For AlCo (CsCl type), we look for the pressure giving a volume per atom of 10.729 Å³, accepting results within 0.040 Å³. The calculations use PBE in GPAW. Runs are possible at 0, 5, 10, 15 and 20 GPa and at no other setting.

We start at 5 GPa, which gives 11.361 Å³.

Because pressure lowers the volume per atom and the current value is too high, the workflow selects 10 GPa as the next setting. It returns 11.096 Å³.

The last two runs, joined by a straight line, point to about 16.9 GPa. Running at the nearest available setting, 15 GPa, gives 10.860 Å³.

A linear estimate from the last two results puts the target at roughly 17.8 GPa, so the next run is at 20 GPa. It gives 10.647 Å³.

No setting meets the tolerance. The target of 10.729 Å³ lies between the results for the neighbouring settings 15 GPa and 20 GPa, but neither is close enough. The nearer is 20 GPa, at 10.647 Å³. A straight line between the two results reaches the target at about 18.1 GPa.